In this exercise we look among 9 films with (110) faces that contain arsenic for one with an ionisation energy of 5.159 eV, within 0.020 eV. The ionisation energy is calculated for one candidate at a time with PBEsol in GPAW 26.7.0. From earlier calculations we know the band gap of each candidate, and these values are collected in the table that follows.

| candidate | crystal structure | film | band gap (eV) |
|---|---|---|---|
| GaAs(110) | zinc blende | 10.1 Å | 0.686 |
| Ga3AsP2(110) | Cmc2_1 | 7.6 Å | 1.666 |
| ZnSnAs2(110) | I-42d | 8.3 Å | 0.414 |
| MgSiAs2(110) | I-42d | 6.3 Å | 0.378 |
| InAs(110) | zinc blende | 10.8 Å | 0.641 |
| AlAs(110) | zinc blende | 16.1 Å | 0.909 |
| GaAlAs2(110) | I-42d | 10.0 Å | 0.680 |
| LiAsSe2(110) | C2/m | 5.4 Å | 0.402 |
| Al5As2P3(110) | – | 10 Å, As at the surface | 0.734 |

Since earlier results for films with (110) faces that contain arsenic show that those with a larger band gap mostly have a higher ionisation energy, we let the band gap guide our choice.

The calculation for AlAs(110), our first candidate, yields 5.354 eV.

The result lies above the target. Following the rule of thumb, we pick a crystal whose band gap is smaller, namely GaAlAs2(110) (0.680 eV), and obtain 5.153 eV.

With this result the search is over, because this crystal is the one being sought.